The strain along [001] under uniaxial stress is varied until the mean nearest-neighbour distance of VMo3P4 (Pmm2) equals 2.4418 Å to within 0.0005 Å. Each run is a calculation with PBE in GPAW. Runs can be carried out at 0, +1, +2 and +3 % only.

An initial calculation at 0 % yields 2.4323 Å. The present value is too low. As stretching a crystal usually moves its atoms apart, the appropriate next setting is +2 %. The calculation at this setting gives 2.4389 Å. A straight line through the last two runs reaches the target at about +2.9 %. The nearest available setting is +3 %, which gives 2.4417 Å. As this lies within the tolerance, the search terminates here.